**Screening crystals that contain lanthanum for a target bulk modulus**

Among 13 crystals that contain lanthanum, the task is to find a crystal whose bulk modulus is 114.7 GPa to within 3.0 GPa. The bulk modulus is calculated with SevenNet-0, in SevenNet 0.13.0, candidate by candidate. Earlier calculations give the following mean nearest-neighbour distance for each candidate.

| candidate | mean nearest-neighbour distance (Å) |
|---|---|
| LaGdP2O8 (I-4m2) | 1.70 |
| La2BC3 (Amm2) | 1.77 |
| LaNbSi2O8 (I-4m2) | 1.76 |
| La4BiSb (I4mm) | 3.33 |
| LaCeCu2Sn2 (P-3m1) | 2.86 |
| Ca2LaRuO6 (C2/m) | 2.10 |
| La3YTe4O4 (C2) | 2.56 |
| La2PdPtBi2 (R3m) | 3.00 |
| NaLaZr2O6 (Pmm2) | 2.15 |
| LaNi2SiGe (I4mm) | 2.52 |
| La4PClO4 (C2/m) | 2.53 |
| LaScHf2O7 (C2/c) | 2.02 |
| La2MnCoSi2 (P-4m2) | 2.59 |

Among crystals that contain lanthanum, a larger mean nearest-neighbour distance has mostly gone with a lower bulk modulus in earlier results. The choice follows this.

Starting with LaCeCu2Sn2, the calculated bulk modulus is 60.4 GPa. Too low, so the search moves to a smaller mean nearest-neighbour distance and takes Ca2LaRuO6, with 2.10 Å. The result is 119.0 GPa. A straight line through the last two results puts the target at a mean nearest-neighbour distance of about 2.16 Å. Of those left, NaLaZr2O6 comes nearest (2.15 Å) and gives 124.9 GPa. NaLaZr2O6 runs against the expected trend and moves away from the target. Other factors besides the mean nearest-neighbour distance play a part. The search continues. As the value is above the target, LaNi2SiGe is chosen next for its larger mean nearest-neighbour distance of 2.52 Å. It yields 112.8 GPa. The search ends with LaNi2SiGe: 112.8 GPa, within tolerance, after four runs.